Here we search for the pressure at which the lattice parameter a of Cu3Pt (Cu3Au type) equals 3.660 Å to within 0.001 Å, using PBEsol in VASP. We can only run the calculation at 0, 1.5, 3 and 4.5 GPa.

We start at 0 GPa, which gives 3.669 Å. So far the result is too high. We know that pressure usually shortens the lattice parameters, and that points the search toward 3 GPa. The run with 3 GPa gave 3.652 Å. The linear estimate from the last two runs is about 1.6 GPa. The nearest setting we can use is 1.5 GPa, and it gives 3.660 Å. That falls within the tolerance, which finishes the search after three runs.

Here is a summary of all the runs above, listed in the order we ran them.

```
pressure (GPa)	a (Å)
0	3.669
3	3.652
1.5	3.660
```